In this search, the setting that changes is the pressure, and the goal is a lattice parameter c of 6.269 Å for TaPtSe4 (P2/m), within 0.003 Å. All runs use r2SCAN+rVV10 in VASP. The calculations can only be carried out at a fixed set of settings, namely 0, 1, 2 and 3 GPa.

Starting at 0 GPa, the calculation returns 6.289 Å. It is known that pressure usually shortens the lattice parameters. Because the result obtained so far is too high, the next run uses 1 GPa, and it yields 6.268 Å. The target of 6.269 Å has now been reached closely enough, and the search finishes after two runs. Interpolated between the runs, the point of exactly 6.269 Å lies near 0.95 GPa.